**Locating the biaxial strain in the (001) plane at which ScAlN2 (P-4m2) reaches a target mean nearest-neighbour distance**

The question is which biaxial strain in the (001) plane brings the mean nearest-neighbour distance of ScAlN2 (P-4m2) to 1.961 Å, within 0.001 Å. Calculations with PBEsol in Quantum ESPRESSO 7.5 answer it. Runs are available only at -1, 0, +1 and +2 %.

The search begins at 0 %, with a result of 1.967 Å. The result so far is too high, and stretching a crystal usually moves its atoms apart. This points to -1 %, which gives 1.961 Å. The target is 1.961 Å, and this result is within tolerance. The search ends after two runs.